Selecting from crystals of space group I4/mmm by their densities

Which of 10 crystals of space group I4/mmm has a density of 5.435 g/cm³, within 0.200 g/cm³? To answer this, WC calculations are run in SIESTA on one candidate after another. Each candidate's mean atomic mass is known from the outset and is listed below.

```
candidate  mean atomic mass (u)
MoSi2                      50.7
NbSi2                      49.7
Bi2SeO2                   105.8
Ba3PdO4                    72.8
YRu2Si2                    69.4
Sc2GaN3                    33.6
SrGe4                      75.6
TiAl4Cu                    36.6
Ba2ZrS4                    70.6
BaAu2Se2                  137.8
```

Among crystals of space group I4/mmm, earlier results show that those with a higher mean atomic mass mostly also have a higher density. This trend guided the choice of candidates.

Starting with Sc2GaN3, the calculated density is 5.168 g/cm³. This is too low, so a crystal with a higher mean atomic mass is tried next: TiAl4Cu, whose mean atomic mass is 36.6 u. It gives 3.297 g/cm³. Against the rule of thumb, TiAl4Cu lies further from the target than the previous candidate. Evidently the mean atomic mass is not all that counts, and further candidates are considered. With the result too low, Ba2ZrS4 is chosen next for its higher mean atomic mass of 70.6 u. It gives 4.305 g/cm³. A straight line through the last two results puts the target at a mean atomic mass of about 108.7 u. Of the remaining candidates, Bi2SeO2 comes nearest, with 105.8 u, and it gives 9.349 g/cm³. The last two results define a straight line that reaches the target at a mean atomic mass of about 78.5 u. Of the candidates not yet calculated, SrGe4 (75.6 u) is closest, and its result is 5.508 g/cm³. The search is complete with SrGe4, which reaches 5.508 g/cm³ and so meets the target of 5.435 g/cm³ after five runs.